The goal is a density of 2.870 g/cm³ for Al2PN (R3m), within 0.005 g/cm³, by adjusting the biaxial strain in the (0001) plane. The runs below were done with PBE+D3(BJ) in VASP 6.6.1. Of all the settings one might want, only -2.4, -1.6, -0.8 and 0 % can actually be computed.

A first run at 0 % comes out at 2.767 g/cm³.
The value so far is too low. Since stretching a crystal usually lowers its density, the next setting to try is −1.6 %, which gives 2.833 g/cm³.
Drawing a straight line through the last two points puts the target near −2.50 %. I used −2.4 %, the closest available setting, and got 2.869 g/cm³.
That counts as a match for the target, and the search is finished after three runs.